Search among crystals that contain zinc for a target elastic constant C12

Among 10 crystals that contain zinc, one with an elastic constant C12 of 72.78 GPa, within 3.00 GPa, was sought. Each candidate was calculated in turn with PET-MAD-S 1.6 in UPET. The volume per atom of each candidate was known from earlier calculations and is listed below.

| candidate | volume per atom (Å³) |
|---|---|
| Zn2Pb2As3P (R3m) | 26.0 |
| ZnSiBi2 (R3m) | 31.0 |
| MgZn4Cd3Se8 (P3m1) | 25.4 |
| Zn2HgS3 (P3m1) | 21.6 |
| Zn5TeS4 (R3m) | 21.2 |
| ZnAlInS4 (R3m) | 20.4 |
| Zn2C (antifluorite) | 11.3 |
| MgZn5Te5S (P3m1) | 27.8 |
| ZnSiN2 (P3m1) | 10.4 |
| Zn3O4 (Fd-3m) | 10.5 |

For crystals that contain zinc, earlier results indicated that the elastic constant C12 is mostly lower where the volume per atom is larger. This was used to pick candidates. The search started from MgZn4Cd3Se8, which gave 38.82 GPa. The value fell short of the target, so the search moved to a smaller volume per atom, taking ZnAlInS4 (20.4 Å³). It gave 67.69 GPa. The result was below the target, and the next candidate was chosen with a smaller volume per atom. This was Zn2C (11.3 Å³), which gave 74.38 GPa. The search ended here, since this crystal was the one being looked for.